### Finding the pressure at which AlP (zinc blende) attains a chosen Poisson's ratio

Using PET-OMAD-S in UPET 0.3.1, I searched for the pressure at which the calculated Poisson's ratio of AlP (zinc blende) equals 0.292 to within 0.002. Calculations can be carried out only at the following settings: 0, 1.5, 3 and 6 GPa.

I started the search at 0 GPa, which gave 0.279. My first run, at an end of the range of settings, fell short of the target. With every remaining setting on one side of it, I continued with 1.5 GPa and obtained 0.293. This lies within the tolerance around the target of 0.292, so I ended the search after two runs.